Among 14 crystals that contain nitrogen, we look for one with an effective hole mass of 0.351 mₑ within 0.030 mₑ, calculating the effective hole mass with r2SCAN in VASP for one candidate at a time.

Earlier calculations give the band gap of each candidate, as the following table lists.

| candidate | band gap (eV) |
|---|---|
| Y2ScGaN4 (R-3m) | 1.0 |
| ScGa2In3N6 (C2/m) | 1.5 |
| CaMgHN (I-4m2) | 1.8 |
| Si2GeN4 (R3m) | 3.2 |
| Y2Sc5InN8 (Pm) | 0.8 |
| Al5BN6 (P3m1) | 4.7 |
| Zr3Si3N8 (P31c) | 2.4 |
| GaIn3N4 (Pc) | 0.4 |
| Al2BN3 (P6_3mc) | 5.0 |
| La2ZrS2N2 (P-6m2) | 0.6 |
| Sc3AlN4 (P2_1/m) | 0.7 |
| AlB3N4 (P-43m) | 4.2 |
| YAl4N5 (I4/mmm) | 1.2 |
| Ca3BBr3N2 (R32) | 3.7 |

For crystals that contain nitrogen, earlier results link a larger band gap to a mostly larger effective hole mass, and the search relies on this link. The first candidate is CaMgHN, and its effective hole mass comes out as 1.020 mₑ. The result is too high. A smaller band gap points to GaIn3N4, with 0.4 eV, and the calculation gives 0.155 mₑ. A linear estimate from the last two results places the target near a band gap of 0.7 eV. The nearest remaining candidate is Sc3AlN4 (0.7 eV), which yields 0.418 mₑ. From a linear estimate through the last two results, the target lies at a band gap of about 0.6 eV. The closest remaining crystal, La2ZrS2N2 (0.6 eV), gives 0.340 mₑ. This crystal meets the target of 0.351 mₑ, and the search stops.